### Matching a target substitution energy within gallium-doped crystals

Search among 14 gallium-doped crystals for a substitution energy of 0.926 eV within 0.090 eV, calculating one candidate at a time with PBEsol in VASP.

The table gives the change in volume per atom of each candidate, taken from earlier calculations.

| candidate | crystal structure | defect | change in volume (%) |
|---|---|---|---|
| Li2GePbS4 | I-42m | Ga-doped, cell of 32 atoms | −0.221 |
| ZrTi2Pb3O9 | P4mm | Ga-doped, cell of 30 atoms | 0.670 |
| Mo5SiB2 | I4/mcm | Ga-doped, cell of 32 atoms | 0.516 |
| NaLi6Sc | R-3m | Ga-doped, cell of 32 atoms | −1.547 |
| SnGeSiC | P6_3mc | Ga-doped, cell of 32 atoms | −0.167 |
| ZnGeO3 | R3c | Ga-doped, cell of 40 atoms | 1.888 |
| Mg2SiGeO6 | R3 | Ga-doped, cell of 40 atoms | 1.904 |
| FeCo2Ni | P4/mmm | Ga-doped, cell of 32 atoms | 0.372 |
| YZn | CsCl type | Ga-doped, cell of 32 atoms | 0.049 |
| Zn3P2S8 | P-4n2 | Ga-doped, cell of 26 atoms | 2.558 |
| SiGeO4 | I4_1md | Ga-doped, cell of 36 atoms | 0.734 |
| ZrNi4Sn | F-43m | Ga-doped, cell of 24 atoms | −1.363 |
| HfZn2SnO6 | R3 | Ga-doped, cell of 40 atoms | 0.653 |
| In3SbAs2 | Cm | Ga-doped, cell of 24 atoms | −1.682 |

In earlier results for gallium-doped crystals, the substitution energy is mostly higher when the change in volume per atom is larger. This is used to pick candidates.

The first candidate, Ga-doped FeCo2Ni, gives −0.564 eV. That is too low, so the next candidate has a larger change in volume per atom: Ga-doped Mg2SiGeO6, with 1.904 %. It gives 4.744 eV. Linear estimate from the last two results: change in volume per atom about 0.802 %. Closest remaining is Ga-doped SiGeO4, at 0.734 %, giving 1.308 eV. By a straight line through the last two points, the target lies near 0.604 % in change in volume per atom. Ga-doped HfZn2SnO6 (0.653 %) is nearest and gives 0.676 eV. The result is too low, so Ga-doped ZrTi2Pb3O9 follows, its change in volume per atom larger at 0.670 %. Result 1.162 eV. For the wanted crystal, the search rule and the results so far give a change in volume per atom between 0.653 % and 0.670 %. All untried candidates lie outside this range, so the search ends without a match. Ga-doped ZrTi2Pb3O9 came closest, at 1.162 eV.